Search for a chosen band gap among crystals that contain indium

Which of 11 crystals that contain indium has a band gap of 0.568 eV, within 0.030 eV? The band gap is calculated for one candidate at a time, with PBE in CP2K 2026.2. The calculations used structures relaxed beforehand with r2SCAN. The mean atomic mass is already available for each candidate. It is shown in the table.

| candidate | structure | mean atomic mass (u) |
|---|---|---|
| YSc2In2N5 | Cmmm | 48 |
| In3As2N | P3m1 | 85 |
| AlGaIn4N6 | Cm | 53 |
| Al2GaInS6 | P-6m2 | 43 |
| YSc2In2N5 | I4mm | 48 |
| Al2Ga3InP6 | Cm | 47 |
| AlGaIn6Se8 | Amm2 | 89 |
| Ba2NbInO6 | P4/mmm | 58 |
| InP | rock salt | 73 |
| Sc8Al2GaInN12 | P-1 | 32 |
| GaIn4P5 | R3m | 68 |

Earlier results for crystals that contain indium suggest a rule. A higher mean atomic mass mostly comes with a smaller band gap. Candidates were chosen with this in mind.

The first calculation, for Sc8Al2GaInN12, gives 0.763 eV. The result is too high. The next crystal, Al2Ga3InP6, has a higher mean atomic mass of 47 u. It yields 0.626 eV. A linear estimate from the last two results gives a mean atomic mass of about 53 u. The closest remaining crystal is AlGaIn4N6, at 53 u. Its result is 0.501 eV. This lies below the target. A lower mean atomic mass is needed. YSc2In2N5 (Cmmm) has 48 u and gives 0.583 eV. This crystal is the one sought. The search needed four runs in total.